Among 11 crystals of two elements, a crystal with a maximum zone-centre phonon frequency without LO shift of 214 cm⁻¹ (tolerance 10 cm⁻¹) was sought. Each candidate was calculated in turn with SevenNet-l3i5 in SevenNet. The candidates and their known mean atomic mass were as follows.

<table>
<tr><th>candidate</th><th>mean atomic mass (u)</th></tr>
<tr><td>Fe5Pd (P-6m2)</td><td>64.27</td></tr>
<tr><td>Zr3O2 (R-3c)</td><td>61.13</td></tr>
<tr><td>Si3Ge (Pm)</td><td>39.22</td></tr>
<tr><td>Si5Ge3 (Amm2)</td><td>44.79</td></tr>
<tr><td>Fe7Ru (Im-3m)</td><td>61.50</td></tr>
<tr><td>MnSe (NiAs type)</td><td>66.95</td></tr>
<tr><td>AlCu (CsCl type)</td><td>45.26</td></tr>
<tr><td>ZnO (P6_3mc)</td><td>40.69</td></tr>
<tr><td>ZrO2 (fluorite)</td><td>41.07</td></tr>
<tr><td>CeB6 (Pm-3m)</td><td>29.28</td></tr>
<tr><td>TiRu (CsCl type)</td><td>74.47</td></tr>
</table>

The candidates were ordered using a trend found in earlier results for crystals of two elements: those with a higher mean atomic mass mostly had a lower maximum zone-centre phonon frequency without LO shift.

1. Si5Ge3 was calculated first. Its maximum zone-centre phonon frequency without LO shift came out at 437 cm⁻¹.
2. The value was above the target. Zr3O2 followed, with a higher mean atomic mass of 61.13 u, and yielded 500 cm⁻¹.
3. Against expectation from the mean atomic mass, the result for Zr3O2 moved away from the target. The search was continued. With the result too high, the search moved to a higher mean atomic mass: TiRu (74.47 u), which gave 153 cm⁻¹.
4. A linear estimate from the last two results placed the target near a mean atomic mass of 72.12 u. The closest remaining candidate, MnSe at 66.95 u, returned 217 cm⁻¹.

This crystal matched the requirement, and the search ended after four runs.